### A target Young's modulus: choosing among crystals that contain magnesium

We look for a Young's modulus of 73 GPa, within 2 GPa, among 10 crystals that contain magnesium, calculating one candidate at a time with EAM in LAMMPS 22 Jul 2025.

Here is the mean nearest-neighbour distance of each candidate, as found in earlier calculations.

```
candidate    structure  mean nearest-neighbour distance (Å)
Mg7Ta            Fm-3m                                3.139
Mg2Cu3Au          R-3m                                2.718
MgAg2      cubic Laves                                2.905
Mg7Ti            Fm-3m                                3.132
MgAuPd6         P4/mmm                                2.766
Mg3Au8Pd         P-4m2                                2.801
Mg2Ag5            C2/m                                2.934
MgPb3       Cu3Au type                                3.404
MgPd2Pt5        I4/mmm                                2.745
MgZr3       Cu3Au type                                3.170
```

Among crystals that contain magnesium, a larger mean nearest-neighbour distance mostly goes with a lower Young's modulus, according to earlier results. This helps us choose.

We start with Mg7Ti. Its Young's modulus comes out as 54 GPa. The result is below the target, so we move to a smaller mean nearest-neighbour distance. The crystal Mg2Ag5, at 2.934 Å, gives 52 GPa. The rule of thumb fails for Mg2Ag5: its result moved away from the target. The mean nearest-neighbour distance is not the whole story, so we go on. Since the value is too low, the next candidate has a smaller mean nearest-neighbour distance: Mg3Au8Pd with 2.801 Å, giving 88 GPa. A linear estimate from the last two results points to a mean nearest-neighbour distance near 2.856 Å. The closest remaining candidate is MgAg2, at 2.905 Å, which gives 74 GPa. This crystal meets the target within the tolerance, and the search ends after four runs.